Calculations with MACE-MPA-0 in MACE determine the thickness of a film with (11-20) faces at which the mean nearest-neighbour distance of SrMg2As2 (P-3m1) comes to 2.695 Å, within 0.003 Å. The available settings are limited to 4.4, 8.8, 13.2 and 17.6 Å.

At 17.6 Å, the first result is 2.763 Å. With the extreme setting, the first result was too high. The search therefore continued on the one remaining side with 13.2 Å, which gave 2.754 Å. Still short of the target after a step in the right direction, the search moves on to 4.4 Å: 2.697 Å. This lies within the tolerance of the target, so the search ends.